Band gap of crystals that contain gallium: locating a target value

Among 9 crystals that contain gallium, we look for one with a band gap of 2.828 eV, to within 0.100 eV. Candidates are calculated one after another with PBE0@PBE in GPAW 26.7.0. The structures used here are those relaxed with PBEsol. The mean atomic mass is already known for each candidate and is listed below.

```
candidate	structure	mean atomic mass (u)
Y2GaN3	P3m1	48
GaAl3N4	Pmn2_1	26
AlGaB2As4	P-42m	52
AlGa2Sb3	Cm	89
AlGaPbO4	Cc	53
AlGaIn4As4P2	P1	76
Li3AlGa2S3O3	P1	28
Ga3AsP2	Cc	58
Al2GaP3	P3m1	36
```

Among crystals that contain gallium, a higher mean atomic mass has mostly gone with a smaller band gap in earlier results. The search uses this as a guide.

1. The first candidate is AlGaB2As4. Its band gap comes out at 1.954 eV.
2. Since the value is below the target, we move to a lower mean atomic mass and take Y2GaN3, whose mean atomic mass is 48 u. The result is 2.602 eV.
3. Too low. Next is a crystal with a lower mean atomic mass, namely Al2GaP3 (36 u), which gives 2.888 eV.

This crystal meets the target 2.828 eV within the tolerance, so it is the one sought. The search ends after three runs.